### Selecting a crystal with a target effective hole mass from crystals that contain silicon

Which of 13 crystals that contain silicon reaches an effective hole mass of 1.61 mₑ, within 0.10 mₑ? To answer this, the effective hole mass is calculated with r2SCAN in VASP, one candidate after another. The band gap of each candidate, known from earlier calculations, is listed in the following table.

```
candidate           band gap (eV)
Mg2SiH2O5 (Imm2)             5.05
TiSi2GeO8 (P-1)              2.21
LuYSi2O7 (C2/m)              5.34
Si3Ge2 (Imm2)                0.59
Cu2SiSe3 (Cc)                0.69
ZrSi3C4 (P3m1)               0.92
Be2SiSnSb2As2 (P1)           0.40
Hf3Si3N8 (R3)                3.20
Na2SrSiS4 (I-42m)            3.56
SrCaSi (Pnma)                0.68
SiPb2O4 (I4/mmm)             1.69
In2CdSiAs4 (I-42m)           0.59
Si5PbC6 (Cm)                 1.19
```

Among crystals that contain silicon, a larger band gap has mostly gone together with a larger effective hole mass in earlier results, which provides a guide for the search. The first candidate is Si3Ge2, and its effective hole mass is calculated to be 0.18 mₑ. Since this is too low, a crystal with a larger band gap is taken next: TiSi2GeO8, with a band gap of 2.21 eV, which gives 1.48 mₑ. This falls short of the target, and the search therefore turns to a crystal with a larger band gap, namely Hf3Si3N8 (3.20 eV). Its result is 1.92 mₑ. Across the three runs carried out, no crystal met the requirement. The guiding rule and the values already obtained indicate that the desired band gap should lie between 2.21 eV and 3.20 eV, and because none of the untried candidates falls inside these bounds, the search was brought to an end. The nearest value was found for TiSi2GeO8, namely 1.48 mₑ.